**Matching a target median optical transition energy within a set of crystals of four elements**

Which of 12 crystals of four elements has a median optical transition energy of 5.66 eV, within 0.20 eV? The median optical transition energy is calculated with mBJ in VASP 6.6.1 for one candidate at a time. Before these calculations, all structures had been relaxed with r2SCAN. The band gap of each candidate is known from earlier calculations:

```
candidate           band gap (eV)
ZrTiPb2O6 (P4/mmm)           2.41
Y2TaNbO8 (P2)                4.34
TaNbIn2O8 (P2)               4.50
Mg4ZnCdO6 (P-3m1)            3.70
YScC3N6 (Cm)                 3.07
Al2TeSeS (Cc)                3.17
Ga2TeSeS (Cc)                2.61
LuScC3N6 (Cm)                3.06
CaAg2SiS4 (I222)             1.60
Mg4ZnHgO6 (P-3m1)            2.00
CaAu2SiS4 (I222)             1.79
MgAg2GeSe4 (I-4)             1.54
```

Earlier results for crystals of four elements show that those with a larger band gap mostly have a higher median optical transition energy. This guides the choice of candidates. Candidate 1, TaNbIn2O8: median optical transition energy 8.86 eV. Above target. LuScC3N6, whose band gap is smaller at 3.06 eV, gives 7.67 eV. Too high. Next is Mg4ZnHgO6, with the smaller band gap of 2.00 eV, giving 10.24 eV. Against the rule of thumb, Mg4ZnHgO6 lies further from the target. So band gap does not decide alone. The search goes on. A candidate with a smaller band gap should bring the value down. The next one is MgAg2GeSe4, whose band gap is 1.54 eV, and it gives 5.66 eV. This is the crystal that was sought. The search ends.